The aim is to identify, among 13 crystals of four elements, one with a formation energy of -2.158 eV/atom within 0.070 eV/atom. The candidates are calculated one after the other with SevenNet-0 in SevenNet.

The mean nearest-neighbour distance of each candidate is known from earlier calculations and is listed in the table below.

| candidate | structure | mean nearest-neighbour distance (Å) |
|---|---|---|
| Ti2Mo2CN | Imm2 | 2.0852 |
| TiAlBi2O6 | P4/mmm | 2.0863 |
| La3TiAl2O9 | Cmmm | 2.0522 |
| CoNiSiGe | P4mm | 2.3602 |
| MgPb4Se2S3 | Cm | 2.8162 |
| CdSi2SnO6 | C2/c | 1.7678 |
| BaSiCO | P3m1 | 1.9766 |
| Ca3SbPO8 | R3m | 1.8524 |
| TiVCN | R3m | 2.0821 |
| HfZn2GeO6 | R3 | 1.9575 |
| Li2NbBiO6 | C2/m | 2.0644 |
| AlInCdO4 | Imma | 2.0295 |
| NdCN2F | Cmcm | 1.7141 |

The choice is guided by a trend seen in earlier results for crystals of four elements: among them, a larger mean nearest-neighbour distance mostly goes with a higher formation energy. The calculation is first performed for MgPb4Se2S3, yielding a formation energy of -0.691 eV/atom. This result is too high, so a crystal with a smaller mean nearest-neighbour distance is taken next: CoNiSiGe, with a mean nearest-neighbour distance of 2.3602 Å. It gives -0.330 eV/atom. Against the expectation from the rule of thumb, the value for CoNiSiGe lies further from the target. It follows that the mean nearest-neighbour distance is not all that matters, and further candidates are examined. Since the value exceeds the target, a candidate with a smaller mean nearest-neighbour distance is chosen, namely CdSi2SnO6 (1.7678 Å). The calculation yields -2.151 eV/atom. The target of -2.158 eV/atom is met within the tolerance, and the search among the crystals ends here.